### Searching over biaxial strain in the (110) plane for a target density in MgPb4Se4S (I4mm)

The task is to find the biaxial strain in the (110) plane at which MgPb4Se4S (I4mm) has a density of 6.79 g/cm³. A result within 0.01 g/cm³ counts. We use MACE-MPA-0 in MACE 0.3.16. The answer must come from the settings we can actually run. Those are 0, +0.8, +1.6 and +2.4 %, and only those.

Run one, at 0 %, gives 7.07 g/cm³. So far the value is too high. Since stretching a crystal usually lowers its density, the search moves to +1.6 %. That run gives 6.88 g/cm³. From a straight line through the last two results, we expect the target near +2.36 %. The nearest setting on offer is +2.4 %. There we get 6.79 g/cm³. This is within the tolerance, and the search ends. In total we made three runs.